The question is which strain along [1-100] under uniaxial stress brings the Fermi velocity of PtSe2 (CdI2 type) to 4.590 ×10⁵ m/s within 0.006 ×10⁵ m/s. It is answered by runs with LDA (VWN) in FLEUR MaX-R8.1. The structures were not relaxed with the method used here. They were relaxed with PBE+D3(BJ) first. The available settings are limited to -3, -2, -1 and 0 %.

The search starts at 0 %. The result is 4.659 ×10⁵ m/s. The first run used an end setting. Its result is too high. So the remaining candidates all lie on one side. The run at -2 % comes next. It yields 4.603 ×10⁵ m/s. That moved toward the target but stopped short. A run further on, at -3 %, gives 4.574 ×10⁵ m/s. The target 4.590 ×10⁵ m/s is bracketed by two neighbouring settings, -3 % and -2 %. Both results lie outside the tolerance. So no setting is found. The closest is -2 %, which gives 4.603 ×10⁵ m/s. Linear interpolation suggests about -2.4 %.